# BeSe (zinc blende): setting the minimum optical phonon frequency by strain along [110] under uniaxial stress

The question is which strain along [110] under uniaxial stress brings the minimum optical phonon frequency of BeSe (zinc blende) to 510.6 cm⁻¹, within 0.4 cm⁻¹. Calculations with PBEsol in VASP answer it. The set of possible settings is limited to -2, -1, +1 and +2 %.

The search starts at -1 %. The result is 509.6 cm⁻¹.

Too low. A probe at +2 % is needed to find the direction. It yields 492.7 cm⁻¹.

That step led away from the target. A run on the other side, at -2 %, gives 510.6 cm⁻¹.

The result lies within the tolerance. No further runs are needed.